Task: find the isotropic strain at which GaCuSe2 (chalcopyrite) has a band gap of 0.07 eV (tolerance 0.02 eV). Method: PBE, in the unnamed code. Given: calculations can be carried out at -3, -2.25, -1.5, -0.75 and 0 % and at no intermediate or further setting.

Starting at 0 %: 0.00 eV.

Since the first run already sat at an end of the range and came out too low, every remaining candidate lies on one side of it. Next: -0.75 %. Result: 0.08 eV.

The result lies within the tolerance around the target 0.07 eV. The search stops after two runs.

Interpolating between the runs gives about -0.656 % for exactly 0.07 eV.